One at a time, 9 magnesium-doped crystals are calculated with PBEsol in the unnamed plane-wave code until one has a maximum gap near the Fermi level of 3.5 eV, within 0.1 eV.

The table lists the distance to the site's neighbours for each candidate, taken from earlier calculations.

| candidate | crystal structure | defect | mean distance to neighbours (Å) |
|---|---|---|---|
| Y2ScInN4 | C2/m | Mg-doped, cell of 32 atoms | 2.354 |
| Al2In3As5 | R3m | Mg-doped, cell of 40 atoms | 2.556 |
| Li6BrClO2 | P4/mmm | Mg-doped, cell of 30 atoms | 1.976 |
| PbTe | rock salt | Mg-doped, cell of 32 atoms | 3.072 |
| ZnSiO3 | Ibam | Mg-doped, cell of 40 atoms | 1.933 |
| GaAlSb2 | P3m1 | Mg-doped, cell of 48 atoms | 2.733 |
| LiZrAlPd | F-43m | Mg-doped, cell of 32 atoms | 2.787 |
| Cu2ZnSnSe4 | I-42m | Mg-doped, cell of 32 atoms | 2.559 |
| GaAl3N4 | Pm | Mg-doped, cell of 32 atoms | 2.044 |

For magnesium-doped crystals, earlier results link a larger distance to the site's neighbours with a smaller maximum gap near the Fermi level in most cases. That trend steers the choice of candidate.

The first candidate is Mg-doped PbTe, with a maximum gap near the Fermi level of 0.6 eV.

That is too low, so next comes a crystal with a smaller distance to the site's neighbours: Mg-doped Y2ScInN4, at 2.354 Å. It gives 0.9 eV.

Since the value is too low, Mg-doped ZnSiO3 is chosen for its smaller distance to the site's neighbours of 1.933 Å. Its result is 3.6 eV.

This is the crystal in question, and the search ends.